This experiment searches 13 crystals of space group C2/m for a formation energy of -2.51 eV/atom, allowing 0.10 eV/atom either way. Each candidate is calculated separately with PBE, using VASP. Earlier calculations give the mean nearest-neighbour distance for every candidate, as the following table shows.

| candidate | mean nearest-neighbour distance (Å) |
|---|---|
| Hf2Te2SeS | 2.701 |
| In2Au3Sn2 | 2.866 |
| Au3PdSn2 | 2.773 |
| MnNiPd2O4 | 1.961 |
| Ni3Sn4 | 2.612 |
| Sc2Si2O7 | 1.724 |
| HfTa3C4 | 2.243 |
| Mg4ZnSe5 | 2.723 |
| In2SiGeO7 | 1.781 |
| KCrF3 | 2.161 |
| FeReB8 | 1.792 |
| Ti2V2WMo | 2.694 |
| Mg4SiSnO8 | 1.914 |

For crystals of space group C2/m, earlier results suggest that the mean nearest-neighbour distance and the formation energy mostly rise together. Candidates with a larger mean nearest-neighbour distance are therefore expected to have a higher formation energy.

The first run is for HfTa3C4 and gives -0.76 eV/atom. The result lies above the target, which points to a smaller mean nearest-neighbour distance. The next candidate is Sc2Si2O7, with 1.724 Å, and it gives -3.17 eV/atom. A straight line through the last two results puts the target at a mean nearest-neighbour distance of about 1.866 Å. Of the remaining candidates, Mg4SiSnO8 comes nearest (1.914 Å), and it gives -2.46 eV/atom. That is within the tolerance, so this is the crystal the search was meant to find.